# Biaxial strain in the (0001) plane as a control on the density of BaPbF6 (R-3m)

The task: find the biaxial strain in the (0001) plane at which BaPbF6 (R-3m) has a density of 6.097 g/cm³, within 0.010 g/cm³. We calculate with PBEsol in Quantum ESPRESSO. Here the calculation accepts only a few settings, namely -0.8, 0, +0.8 and +1.6 %.

The first run, at 0 %, gives 6.027 g/cm³.

The value so far is too low. Since stretching a crystal usually lowers its density, we move to -0.8 %, which gives 6.099 g/cm³.

With this value inside the tolerance, the search is complete after two runs.

If we interpolate between the runs, exactly 6.097 g/cm³ lies at about -0.778 %.